For Zn3Be2Te3Se2 (R3m), we look for the share of Se replaced by S at which the volume per atom comes to 23.8 Å³ within 0.1 Å³. All runs use PET-MAD-S 1.6 and are done in UPET 0.3.1. Runs can be done at 0, 25, 50, 75 and 100 %, but not at any setting in between or beyond.

A first calculation at 25 % yields 23.6 Å³.

We are below the target, and with only one run we cannot say which way to go. Trying 0 % gives 23.9 Å³.

This result is close enough, so no further runs are needed.

For exactly 23.8 Å³, interpolation between the runs gives a setting of about 8.3 %.